## The mean nearest-neighbour distance of crystals that contain antimony: a targeted screening

Among 14 crystals that contain antimony, we seek one whose mean nearest-neighbour distance equals 2.74 Å within 0.03 Å, evaluating the candidates one after another with PET-OMat-S in UPET.

Each candidate's mean atomic mass, already known, appears in the table below.

| candidate | mean atomic mass (u) |
|---|---|
| Cu3Sb2 (Pn-3m) | 87 |
| Al4Sb3P (Pmm2) | 63 |
| BaVSb2 (I4/mmm) | 108 |
| K6NbSbSe8 (R3) | 68 |
| Ga2Pd3Sb2 (C2/m) | 100 |
| Mn3PtRu2Sb3 (P3m1) | 103 |
| Sb3N5 (Imm2) | 54 |
| K3SbO4 (P-43n) | 38 |
| Mn2NiAgSb2 (R3m) | 87 |
| AlGa2Sb3 (P6_3mc) | 89 |
| In2SbAs (R3m) | 107 |
| LiLaSb2O7 (I-4m2) | 46 |
| Al2GaSbAs2 (I-4m2) | 66 |
| InPd2Sb (Pmma) | 112 |

For crystals that contain antimony, earlier results indicate that the mean nearest-neighbour distance is mostly larger where the mean atomic mass is higher, and the search made use of this.

We begin with AlGa2Sb3, which gives 2.69 Å. Since the result lies below the target, we turn to a crystal with a higher mean atomic mass, namely Ga2Pd3Sb2 (100 u), which yields 2.57 Å. The result for Ga2Pd3Sb2 moved away from the target, against the rule of thumb, so the mean atomic mass is not all that counts. The search continues. With the result too low, the search moves to BaVSb2, whose mean atomic mass of 108 u is higher, and obtains 3.01 Å. A linear estimate from the last two results places the target near a mean atomic mass of 103 u, so we take Mn3PtRu2Sb3, the closest remaining candidate at 103 u, which yields 2.62 Å. The straight line through the last two points reaches the target at a mean atomic mass near 105 u, and In2SbAs, whose mean atomic mass of 107 u is closest among those left, yields 2.73 Å. Its value matches the target of 2.74 Å within the tolerance, so this crystal is the one the search was looking for.